**The maximum zone-centre phonon frequency without LO shift of crystals of three elements: finding a suitable crystal**

In this exercise, the maximum zone-centre phonon frequency without LO shift of 13 crystals of three elements is calculated candidate by candidate with LDA in SIESTA 5.4.2, until one is found at 614 cm⁻¹ within 20 cm⁻¹.

The table below lists the bulk modulus of the candidates, as obtained in earlier calculations.

```json
[
  {"candidate": "Sb2Te2Se", "structure": "R3m", "bulk modulus (GPa)": 51.36},
  {"candidate": "TaVN2", "structure": "P-3m1", "bulk modulus (GPa)": 365.95},
  {"candidate": "MgZnO2", "structure": "P3m1", "bulk modulus (GPa)": 140.76},
  {"candidate": "GeSnPb2", "structure": "P-4m2", "bulk modulus (GPa)": 41.58},
  {"candidate": "NbFeSb", "structure": "half-Heusler", "bulk modulus (GPa)": 200.13},
  {"candidate": "ZrMoN2", "structure": "P-3m1", "bulk modulus (GPa)": 316.08},
  {"candidate": "In2SeS", "structure": "P-3m1", "bulk modulus (GPa)": 32.97},
  {"candidate": "Mg2PI", "structure": "P3m1", "bulk modulus (GPa)": 29.39},
  {"candidate": "ZrPbN2", "structure": "R-3m", "bulk modulus (GPa)": 171.93},
  {"candidate": "ScBN2", "structure": "P4/mmm", "bulk modulus (GPa)": 229.05},
  {"candidate": "Li2MgPb", "structure": "Heusler", "bulk modulus (GPa)": 37.27},
  {"candidate": "CdCoO2", "structure": "P-4m2", "bulk modulus (GPa)": 130.94},
  {"candidate": "CdCuO2", "structure": "P-4m2", "bulk modulus (GPa)": 151.77}
]
```

For crystals of three elements, earlier results indicate that the maximum zone-centre phonon frequency without LO shift is mostly higher where the bulk modulus is higher. The choice of candidate is guided accordingly. The first calculation, for Sb2Te2Se, yields a maximum zone-centre phonon frequency without LO shift of 180 cm⁻¹. This is too low, so a crystal with a higher bulk modulus is taken next: ZrMoN2, with a bulk modulus of 316.08 GPa. It gives 588 cm⁻¹. The last two results suggest, on a straight line, a bulk modulus of about 332.95 GPa. We therefore calculate TaVN2, whose bulk modulus of 365.95 GPa is the closest remaining, and obtain 611 cm⁻¹. The value is within the tolerance of the target, and this crystal is the one sought.